## Reaching a set volume per atom in PbCl2 (fluorite) by changing the strain along [110] under uniaxial stress

The question is at which strain along [110] under uniaxial stress the volume per atom of PbCl2 (fluorite) reaches 27.52 Å³, within 0.02 Å³. We answer it with PBEsol calculations in the unnamed plane-wave code. Only -3, -1.5, 0, +1.5 and +3 % are possible settings for a run here.

Run one, at +3 %: 27.87 Å³.

So far the result is too high. The physics helps here: stretching a crystal usually gives it more volume. Following that, we run +1.5 % and obtain 27.77 Å³.

Good direction, not there yet. Going further to −1.5 % gives 27.59 Å³.

A straight line through the last two runs reaches the target at about −2.7 %. The nearest available setting is −3 %, and it gives 27.51 Å³.

That is inside the tolerance. No further runs are needed.